Which of 9 crystals of space group Amm2 has a minimum optical phonon frequency of 46.1 cm⁻¹, within 3.0 cm⁻¹? The minimum optical phonon frequency is calculated with PET-OMAD-S in UPET, one candidate at a time. The table below shows each candidate's bulk modulus, as found in earlier calculations.

| candidate | bulk modulus (GPa) |
|---|---|
| Li2Nb3TeS6 | 63 |
| Mo2Si3Ge | 194 |
| BaBC7 | 126 |
| TaVWN3 | 331 |
| Ta2Nb3C5 | 262 |
| HfTaSi4 | 149 |
| TaNbSi2 | 173 |
| La2Al4Cu3Ag3 | 91 |
| TaCuSe3 | 73 |

For crystals of space group Amm2, earlier data suggest the bulk modulus and the minimum optical phonon frequency mostly rise together: a higher bulk modulus usually means a higher minimum optical phonon frequency. This steers the search. First up is HfTaSi4, which gives 97.9 cm⁻¹. Above target. Next is Li2Nb3TeS6, chosen for its lower bulk modulus (63 GPa), and it gives 45.3 cm⁻¹. The candidate Li2Nb3TeS6 meets the target with 45.3 cm⁻¹, after two runs.